The aim here is to find the pressure for which PbZrO3 (Amm2) has a volume per atom of 14.251 Å³, within 0.030 Å³, using PBEsol calculations in Quantum ESPRESSO 7.5. Runs are limited to 0, 1.5, 3 and 6 GPa, and no intermediate settings are available.

The initial calculation at 0 GPa yields 14.463 Å³.

So far the value is too high. It is known that pressure lowers the volume per atom. The search therefore moves to 1.5 GPa, which gives 14.306 Å³.

The direction was correct, but the step was not large enough, so a run at 3 GPa follows. It yields 14.157 Å³.

The target of 14.251 Å³ falls between the results obtained for 1.5 GPa and 3 GPa, two adjacent settings, and both miss it by more than the tolerance. The search therefore ends with 1.5 GPa as the closest setting, at 14.306 Å³. A straight line through the two results reaches the target near 2.1 GPa.